In this example we want to find the biaxial strain in the (010) plane at which the volume per atom of Si2Ge3Pb (C222) comes to 25.08 Å³, within 0.09 Å³. We answer this with calculations using PBE in VASP 6.6.1. Only -3, -1.5, 0, +1.5 and +3 % are available as settings for the runs, and any answer must be chosen from among them.

The first run is made at +3 % and gives a value of 26.00 Å³.
Since the result so far is too high and since stretching a crystal usually gives it more volume, the sensible next step is 0 %. Running it gives 25.12 Å³.
This is close enough to 25.08 Å³ to count as a match, so no further runs are needed. In total we made two runs.